We determine the biaxial strain in the (0001) plane for which the volume per atom of Co4NiSi10 (R-3m) comes to 13.28 Å³, within 0.02 Å³, by a sequence of calculations with SevenNet-0 in SevenNet. At settings other than 0, +1, +2 and +3 %, no runs could be done.

The calculation at +1 % serves as a starting point and gives 13.05 Å³. It is known that stretching a crystal usually gives it more volume. With the current value too low, the search therefore moves to +3 %, where the result is 13.29 Å³. The result therefore agrees with the target of 13.28 Å³ within the tolerance, and no further run is needed. Interpolating between the calculated points, exactly 13.28 Å³ would be reached at about +2.92 %.